**Screening films that contain phosphorus for a given electron affinity**

This search runs through 11 films that contain phosphorus one at a time, calculating the electron affinity with PBEsol in CP2K, until one gives 3.202 eV within 0.070 eV. The structures used here come from a prior relaxation with r2SCAN. From earlier calculations, the band gap is known for each candidate. The values are:

```
candidate,crystal structure,film,band gap (eV)
In3P2N(11-20),P3m1,7.9 Å,0.71
HgP4(010),P2_1/c,10.4 Å,0.43
Ga3In2As4P(11-20),R3m,8.2 Å,1.03
AlGa2InP4(010),Cm,9.8 Å,1.54
Li4PH(001),I4_1/a,9.0 Å,1.45
Ga5As3P2(100),Imm2,7.9 Å,1.05
AlGaIn3P5(11-20),R3m,6.1 Å,0.64
BiPO4(001),Cmcm,10.8 Å,3.94
Ga2In3As3P2(11-20),R3m,4.1 Å,1.65
Al2GaAs2P(11-20),P3m1,4.0 Å,1.92
CaZn2P2(11-20),P-3m1,4.0 Å,1.69
```

The choice of the next candidate follows a trend from earlier results for films that contain phosphorus: where the band gap is larger, the electron affinity is mostly smaller.

First, HgP4(010) is calculated. Result: 4.615 eV. Too high. A crystal with a larger band gap is chosen, Al2GaAs2P(11-20) (1.92 eV), and gives 3.662 eV. Since the value is above the target, the search moves to a larger band gap. BiPO4(001), at 3.94 eV, yields 3.232 eV. The crystal meets the criterion, so no further candidate is needed. Total: three runs.